How the biaxial strain in the (0001) plane is chosen to give SnS2 (CdI2 type) a wanted band gap

Here it is shown how the biaxial strain in the (0001) plane can be found at which the band gap of SnS2 (CdI2 type) equals 0.804 eV to within 0.020 eV. Each run is a calculation with LDA in FLEUR MaX-R8.1. For the relaxation of the crystal structures, which was done before these calculations, PBE+D3(BJ) had been used. Calculations can be run only at the following settings: -2, -1, 0, +1 and +2 %.

The search is started at 0 %, where 1.018 eV is obtained.

This value is too high. From a single run it cannot be told in which direction to go, so a second run is made at +2 %. It gives 0.815 eV. The result is close enough to the target, 0.804 eV, and no further runs are needed. In total, two runs were made.